At what share of As replaced by P does the formation energy of Zn2AsBr (P2) come to -0.3592 eV/atom, within 0.0020 eV/atom? To find out, we ran PBEsol calculations in VASP at several settings. Only the settings 0, 33.3, 66.7 and 100 % are available for runs, so the search is limited to these.

A first run at 100 % comes out at -0.3808 eV/atom. Since the extreme setting we began with gave a value that was too low, the search could only proceed in one direction. Running 66.7 % next gave -0.3744 eV/atom.

The direction is right but the step was too small. Going further to 0 % gives -0.3436 eV/atom. The linear estimate from the last two runs is about 34 %. The closest setting we can use is 33.3 %, which yields -0.3589 eV/atom. The result is within the tolerance, which completes the search after four runs.